Goal: find the share of Na replaced by Rb at which NaBr (rock salt) has a Young's modulus of 30.71 GPa within 0.60 GPa, using PBEsol calculations in Quantum ESPRESSO 7.5. Sampling is restricted to 0, 25, 75 and 100 %, with nothing in between.

The search begins at 25 %, with a result of 24.32 GPa. Since the value is too low and a single run cannot tell the direction, 75 % is tried next, giving 19.22 GPa. Moving away from the target calls for a reversal: 0 % yields 30.62 GPa. This falls within the tolerance, so the search for 30.71 GPa ends with three runs.

Run log, in chronological order:

| share replaced (%) | Young's modulus (GPa) |
|---|---|
| 25 | 24.32 |
| 75 | 19.22 |
| 0 | 30.62 |